Results of the maximum gap near the Fermi level search over zinc-doped crystals

Here is the search for a maximum gap near the Fermi level of 0.765 eV, within 0.090 eV, among 12 zinc-doped crystals. Each candidate was calculated in turn with PBEsol in VASP 6.6.1. I have listed the distance to the site's neighbours for every candidate below, as known from earlier calculations.

| candidate | crystal structure | defect | mean distance to neighbours (Å) |
|---|---|---|---|
| BSb | zinc blende | Zn-doped, cell of 54 atoms | 2.4423 |
| ScAlGaN3 | I4mm | Zn-doped, cell of 30 atoms | 2.1995 |
| Al2GaSb3 | P3m1 | Zn-doped, cell of 36 atoms | 2.6178 |
| Al2In3AsP4 | Cm | Zn-doped, cell of 30 atoms | 2.3850 |
| InPS4 | I-4 | Zn-doped, cell of 30 atoms | 2.3385 |
| MgGa2O4 | Imma | Zn-doped, cell of 28 atoms | 2.0564 |
| Al4Sb3As | Amm2 | Zn-doped, cell of 32 atoms | 2.5833 |
| CdPbSeS | R3m | Zn-doped, cell of 28 atoms | 2.6558 |
| NaLiNb2O6 | R3 | Zn-doped, cell of 40 atoms | 2.1940 |
| AlBO3 | R-3c | Zn-doped, cell of 40 atoms | 1.7812 |
| Al3BAs4 | Amm2 | Zn-doped, cell of 32 atoms | 2.4944 |
| Al6As5P | Cm | Zn-doped, cell of 36 atoms | 2.4257 |

The guide here was a trend from earlier results for zinc-doped crystals, in which a larger distance to the site's neighbours mostly comes with a smaller maximum gap near the Fermi level.

The first candidate was Zn-doped Al6As5P, and its maximum gap near the Fermi level came out as 1.297 eV. The value was above the target. Going to a larger distance to the site's neighbours meant Zn-doped Al3BAs4, at 2.4944 Å, which gave 0.768 eV. Since this is within the tolerance, this crystal is the answer, found after two runs.